For KY2CuS4 (Cmcm), the biaxial strain in the (001) plane giving a mean nearest-neighbour distance of 2.528 Å within 0.001 Å is located with PET-OMAD-S+D3(BJ) calculations in UPET. Only -1, -0.5, 0, +0.5 and +1 % are supported as settings for new runs.

The first run, at +1 %, gives 2.531 Å. It is known that stretching a crystal usually moves its atoms apart. With the current value too high, 0 % was therefore chosen next, and 2.524 Å was obtained. A straight line through the last two runs reaches the target at about +0.57 %. The nearest available setting is +0.5 %, which gives 2.528 Å. This is within the tolerance, and the search ends.